We seek, among 11 crystals of space group R3m that contain selenium, a crystal whose Fermi velocity is 2.35 ×10⁵ m/s to within 0.05 ×10⁵ m/s. Each candidate is calculated in turn using PBE+D3(BJ) in GPAW 26.7.0.

Values of volume per atom for the candidates, known from earlier calculations, are given in the table.

| candidate | volume per atom (Å³) |
|---|---|
| ZrSeS | 22.777 |
| TaSeS | 19.946 |
| ZrTeSe | 26.799 |
| NiPtSe2 | 17.659 |
| VTeSe | 21.475 |
| HfTeSe | 26.775 |
| NbSe2 | 20.855 |
| TaSe2 | 21.139 |
| HgSiSeC | 20.032 |
| TaTeSe | 23.332 |
| NbTeSe | 23.111 |

The choice is guided by a trend seen in earlier results for crystals of space group R3m that contain selenium: a larger volume per atom mostly comes with a lower Fermi velocity.

The first run concerns TaSeS and gives 2.79 ×10⁵ m/s. This result is too high. A crystal with a larger volume per atom is tried next. That is TaSe2, with a volume per atom of 21.139 Å³. It gives 2.77 ×10⁵ m/s. The value exceeds the target, so the choice moves to a larger volume per atom. ZrSeS (22.777 Å³) gives 1.79 ×10⁵ m/s. Linear estimate from the last two points: a volume per atom of about 21.841 Å³. The closest remaining candidate is VTeSe, at 21.475 Å³, which gives 2.32 ×10⁵ m/s. The target is met by VTeSe, which gives 2.32 ×10⁵ m/s. This required four runs.